### Matching the transverse speed of sound of SiC (zinc blende) to a goal through the share of Si replaced by Sn

Using MACE-MPA-0 in MACE 0.3.16, we look for the share of Si replaced by Sn that brings the transverse speed of sound of SiC (zinc blende) to 3.06 km/s, with a tolerance of 0.10 km/s. The available settings are limited to 0, 25, 50, 75 and 100 %.

We start at 50 % and get 3.98 km/s. Too high so far. To see which way the value moves, we make a second run at 25 %, which gives 5.12 km/s. From a straight line through the previous two runs, the estimate is about 70 %. The next run is at 75 %, as near to it as we can get, giving 3.28 km/s. The change helped but fell short, so we continue in the same direction to 100 %, which yields 2.67 km/s. The search ends without a match. The target of 3.06 km/s falls between the results of the neighbouring settings 75 % and 100 %, yet both miss it by more than the tolerance. Of the two, 75 % comes closest with 3.28 km/s. Drawing a straight line between them puts the target at about 84 %.